Tuning the density of W (bcc) by pressure

At which pressure does the density of W (bcc) reach 19.72 g/cm³, within 0.05 g/cm³? This was determined by EAM calculations in LAMMPS. Runs can be carried out at 0, 5, 10 and 20 GPa and at no other settings.

A first calculation at 5 GPa gives a value of 20.03 g/cm³.

The result up to this point is too high. Given that pressure raises the density, the setting 0 GPa is taken next, and it gives 19.72 g/cm³. The result is within the tolerance, so no further runs are needed. The search required two runs in total.